On the thickness of a film with (0001) faces needed for a given mean nearest-neighbour distance in Ga2O3 (R-3c)

To find the thickness of a film with (0001) faces that brings the mean nearest-neighbour distance of Ga2O3 (R-3c) to 1.844 Å within 0.003 Å, runs with PBEsol in SIESTA are made at several settings. Runs could be performed at 4.5, 6.7, 9 and 11.2 Å and at no other settings.

The search begins at 9 Å, which gives 1.895 Å. This is too high, and one run does not show which way to go, so a second run is made at 4.5 Å. It gives 1.843 Å. Since this is within the tolerance of the target value, the search was complete after two runs.